## Which of the crystals of space group P4/mmm has the required density?

Among 9 crystals of space group P4/mmm, which one has a density equal to 5.20 g/cm³, to within 0.10 g/cm³? We answer this by calculating the density of candidates in turn, using SevenNet-0 in SevenNet.

The known mean atomic masses of the candidates are these.

```
candidate  mean atomic mass (u)
Ce2InRuO6                  59.2
AgHgO                     108.2
Al2CoRh                    54.0
KSrNb2O6                   40.9
LaPb2BiO6                  85.8
CdPbSe2                   119.4
CdSnSe2                    97.3
CdGeSe2                    85.7
SrCaZr2O6                  40.6
```

Among crystals of space group P4/mmm, a higher mean atomic mass has mostly gone with a higher density in earlier results, and this guides which candidate to try.

1. We begin with SrCaZr2O6, and its density is found to be 4.62 g/cm³.
2. To bring the value up, we move to Al2CoRh, whose mean atomic mass of 54.0 u is higher. Its result is 7.07 g/cm³.
3. Drawing a straight line through the two most recent results, we expect the target near a mean atomic mass of 43.8 u. The closest remaining candidate is KSrNb2O6, at 40.9 u, which yields 5.03 g/cm³.

Taking the results so far together with the rule that has guided the search, the crystal we are looking for should have a mean atomic mass between 40.9 u and 54.0 u. None of the candidates not yet tried falls within that range, so the search ends here. The closest result was that of KSrNb2O6, at 5.03 g/cm³.